We sought the strain along [001] under uniaxial stress at which the transverse strain of LaNi2Ge2 (I4/mmm) reaches -0.239 %, within 0.040 %, using PET-OMat-S calculations in UPET. The calculations are limited to -1, -0.5, +0.5 and +1 %.

At +1 %, the first calculation gave -0.387 %.

So far the result is too low. It is known that a crystal that is stretched in one direction usually shrinks across it. The search therefore moves to +0.5 %. There the value is -0.219 %. This lies within the tolerance of the target value. No further runs are needed.